# Target ionisation energy search in sheets that contain bromine

Which of 14 sheets that contain bromine has an ionisation energy of 5.267 eV, within 0.090 eV? The ionisation energy is calculated with PBE+D3(BJ) in VASP, one candidate at a time.

From earlier calculations, each candidate has a known band gap:

<table>
<tr><th>candidate</th><th>form</th><th>band gap (eV)</th></tr>
<tr><td>Mg2Br3Cl</td><td>2 layers</td><td>4.76</td></tr>
<tr><td>Mg2SnBr6</td><td>single layer</td><td>2.90</td></tr>
<tr><td>LiInI2Br2</td><td>single layer</td><td>1.72</td></tr>
<tr><td>NiBr2</td><td>parallel, Br over a deeper Br</td><td>0.67</td></tr>
<tr><td>GdYBr6</td><td>2 layers</td><td>2.28</td></tr>
<tr><td>Sn2BrN</td><td>single layer</td><td>0.52</td></tr>
<tr><td>TiPbBr6</td><td>single layer</td><td>1.50</td></tr>
<tr><td>CdBr2</td><td>3 layers</td><td>2.95</td></tr>
<tr><td>NaLiNb2Br12</td><td>single layer</td><td>1.48</td></tr>
<tr><td>MoTe4Br</td><td>2 layers</td><td>0.88</td></tr>
<tr><td>CaHBr</td><td>single layer</td><td>4.23</td></tr>
<tr><td>SbBrO</td><td>2 layers</td><td>1.60</td></tr>
<tr><td>GaCuBr4</td><td>2 layers</td><td>0.35</td></tr>
<tr><td>GaAgBr4</td><td>2 layers</td><td>1.26</td></tr>
</table>

For sheets that contain bromine, a larger band gap has mostly gone with a higher ionisation energy in earlier results. The choice is guided by that.

With GdYBr6 as the starting point, the result is 7.392 eV.

Above target, so the search moves to a smaller band gap: GaCuBr4 at 0.35 eV gives 5.170 eV.

Drawing a straight line through the last two points suggests a band gap of roughly 0.43 eV, so Sn2BrN (0.52 eV) is next. It gives 5.310 eV.

With a result matching 5.267 eV, this crystal is the one looked for. It took three runs.